Searching among crystals that contain niobium for a crystal with a chosen formation energy

Among 8 crystals that contain niobium, one with a formation energy of -0.2093 eV/atom within 0.0400 eV/atom is sought. The calculations use r2SCAN in GPAW, one candidate at a time. From earlier calculations, volume per atom is already known for each candidate:

```
candidate             volume per atom (Å³)
NbAlO4 (Cmmm)                        10.31
TaNb2N3 (P-3m1)                      10.69
TaNbAs2 (R-3m)                       18.11
TiTa2Nb2Ru5 (P4/mmm)                 15.58
Hf3Nb5C2N6 (Amm2)                    11.27
LiNbSe3 (C2/m)                       22.74
TaNbMoP3 (Amm2)                      15.42
TaNb3As2P2 (Cm)                      16.72
```

Among crystals that contain niobium, a larger volume per atom has mostly gone with a higher formation energy in earlier results, and the choice here follows this.

A first calculation on TaNb2N3 yields -1.0692 eV/atom. The value lies below the target. A candidate with a larger volume per atom is needed. TaNbMoP3, at 15.42 Å³, gives -0.9330 eV/atom. Too low. Next is TaNbAs2, whose volume per atom of 18.11 Å³ is larger, with a result of -0.2035 eV/atom. Being within the tolerance, this crystal concludes the search.